The aim is to find the pressure at which InCu3O2 (R-3m) has a volume per atom of 14.42 Å³, within 0.08 Å³. The runs were made with PBEsol in SIESTA. Runs are possible at 0, 2.5, 5, 7.5 and 10 GPa, and not at any setting in between.

At 0 GPa, the first run yields 15.41 Å³. Here the value is too high, and pressure lowers the volume per atom. This points to 5 GPa as the next setting, which yields 14.43 Å³. The result lies within the tolerance, and the search stops here.